At which biaxial strain in the (10-10) plane does LuYAl2O6 (P-3m1) reach a band gap of 3.488 eV, within 0.007 eV? We settle this with PBEsol calculations done in VASP. The setup allows runs at -2, -1, 0, +1 and +2 % only, and nothing in between.

The first run, at 0 %, gives 3.471 eV. The value is below the target. With only one point we cannot yet see the direction, so the next run was at -1 %, giving 3.507 eV. Settings -1 % and 0 % sit next to each other and their results enclose the target of 3.488 eV. Neither is close enough to count. The nearer one is 0 %, which gave 3.471 eV. Drawing a straight line between the two results, the target would be met at roughly -0.5 %.